We search 12 crystals that contain zinc for an effective electron mass of 0.431 mₑ. The tolerance is 0.020 mₑ. Candidates are calculated one at a time with PBE in Quantum ESPRESSO.

Previous calculations already give one property for each candidate. That property is the band gap. The table shows it.

\begin{tabular}{lr}
\hline
candidate & band gap (eV) \\
\hline
Zn3Cd2SeS4 (R3m) & 1.190 \\
MgZnF4 (Cmmm) & 4.850 \\
Mg6ZnO7 (R-3m) & 3.396 \\
ZnSiN2 (Pna2\_1) & 3.221 \\
Mg5ZnO6 (Cmmm) & 2.677 \\
Y2ZnO4 (R3m) & 2.318 \\
BaZnNF (P4/nmm) & 1.557 \\
MgZnH4Se2O10 (P-1) & 3.101 \\
Mg2ZnHgTe4 (R3m) & 0.566 \\
Sc2ZnO4 (spinel) & 3.003 \\
Zn4CdS5 (R3m) & 1.515 \\
Zn3Cd2Se2S3 (R3m) & 0.671 \\
\hline
\end{tabular}

The trend holds within crystals that contain zinc. Earlier results link a larger band gap to a larger effective electron mass in most cases. So the band gap guides the choice.

First candidate: Zn3Cd2SeS4, with an effective electron mass of 0.132 mₑ. The last result is too low. So the next candidate has a larger band gap: Mg6ZnO7, at 3.396 eV. It gives 0.429 mₑ. This is the crystal we were looking for. Its result matches the target, 0.431 mₑ.